**Selecting among crystals of three elements by their effective electron mass**

Which of 11 crystals of three elements has an effective electron mass of 0.544 mₑ, within 0.020 mₑ? The effective electron mass was calculated for one candidate at a time with AM05 in VASP. Structural relaxation was carried out beforehand with HSE06, and the resulting structures were used without further change.

The table below gives, for each candidate, the band gap obtained in earlier calculations.

| candidate | band gap (eV) |
|---|---|
| CsBaBr3 (Pnma) | 4.44 |
| InAsF6 (R-3) | 4.01 |
| CuBSe2 (I-42d) | 1.40 |
| GaCuO2 (R-3m) | 0.99 |
| AlCuO2 (R-3m) | 1.96 |
| LaAlO3 (cubic perovskite) | 3.46 |
| ZnSnO3 (I4/mcm) | 0.66 |
| InPF6 (R-3) | 5.04 |
| LuAlO3 (cubic perovskite) | 3.02 |
| YTaO4 (P2/c) | 4.08 |
| InSbF6 (R-3) | 3.50 |

Among crystals of three elements, a larger band gap has in earlier results mostly gone together with a larger effective electron mass, and the search makes use of this.

A first calculation on LuAlO3 yields 0.436 mₑ.

The next candidate is LaAlO3, selected for its larger band gap of 3.46 eV, since the previous value was too low. Its result is 0.533 mₑ.

This is the crystal that was looked for, and the search concludes after two runs.